Among 10 crystals of two elements, we look for an effective hole mass of 0.233 mₑ within 0.010 mₑ. Candidates are run one after another, with mBJ in VASP. The relaxed structures come from PBEsol. The table lists the band gap of each candidate from earlier calculations.

```
candidate           band gap (eV)
Si4Ge (R3m)                 1.177
BAs (wurtzite)              1.709
ZnSe (R3m)                  2.894
CdSe (wurtzite)             2.024
SiGe (zinc blende)          1.175
SiC (zinc blende)           2.346
ZnS (R3m)                   3.836
ZnTe (R3m)                  2.573
SiO2 (rutile)               6.837
ZnSe (zinc blende)          2.869
```

Earlier results for crystals of two elements show that a larger band gap mostly goes with a larger effective hole mass. This guides the choice.

For ZnSe (zinc blende), the first candidate, the effective hole mass is 0.398 mₑ. This is too high, so we pick a crystal with a smaller band gap: SiC, at 2.346 eV. It gives 0.509 mₑ. This breaks the rule of thumb: SiC lands further from the target. The band gap is only a rough guide. The search goes on. Since the result is too high, the next candidate has a smaller band gap: SiGe, at 1.175 eV, giving 0.189 mₑ. A line through the last two points suggests a band gap of roughly 1.336 eV. Among those left, Si4Ge is closest at 1.177 eV and gives 0.237 mₑ. This is the crystal we wanted. We stop here.